Calculations with MS2 in VASP are used to search 15 crystals of four elements. The target is an effective hole mass of 0.523 mₑ, with a tolerance of 0.080 mₑ. One candidate is calculated at a time. A prior relaxation with r2SCAN provided the crystal structures.

Each candidate's minimum direct gap is available from earlier calculations. These values appear in the table that follows.

```
candidate     structure  minimum direct gap (eV)
SrZr2PbO6          Cmmm                      3.2
Zr2SiGeO8           I-4                      4.6
Cs2Sn2Br3Cl3       Pmm2                      1.0
Mg2PbSe2S        Cmc2_1                      2.6
LaTiNO2            Pmma                      1.1
ZrHfTi2O8          Cmm2                      2.8
La2YAlO6            R-3                      4.7
MgPbSeS           P-6m2                      1.3
ZrHf2TiO8          C2/m                      2.9
SrCaZr2O6          Cmmm                      3.7
YTi2AgO6          I-42m                      1.7
Al4Sb2AsP            Cm                      1.0
Rb2KAsF6          Fm-3m                      4.8
LaHfNO2            Pmma                      1.5
LaLu2YO6         P4/mmm                      1.3
```

Earlier results for crystals of four elements show a pattern. Those with a larger minimum direct gap mostly have a larger effective hole mass. This guides the choice of candidates.

The starting candidate is LaLu2YO6. The value obtained is 0.872 mₑ.

Too high. We move to a smaller minimum direct gap and select Cs2Sn2Br3Cl3, with 1.0 eV. There the value is 0.122 mₑ.

A straight line through the last two results puts the target at a minimum direct gap of about 1.2 eV. Of the remaining candidates, LaTiNO2 comes nearest, at 1.1 eV. It gives 0.491 mₑ.

The search is complete after three runs. This is the crystal sought.